### The biaxial strain in the (001) plane needed for a set mean nearest-neighbour distance of Rb2BrCl (P4/mmm)

Which biaxial strain in the (001) plane brings the mean nearest-neighbour distance of Rb2BrCl (P4/mmm) to 3.5143 Å within 0.0060 Å? PBE runs in VASP 6.6.1 decide it. Settings other than -1.5, 0, +1.5 and +3 % cannot be run.

Beginning at 0 %: 3.5313 Å. Stretching a crystal usually moves its atoms apart. With the value too high, this points to −1.5 %, which gives 3.5002 Å. No match. The target of 3.5143 Å sits between the results for the adjacent settings −1.5 % and 0 %, both outside tolerance. −1.5 % is closest with 3.5002 Å. A straight line between the two results meets the target at roughly −0.8 %.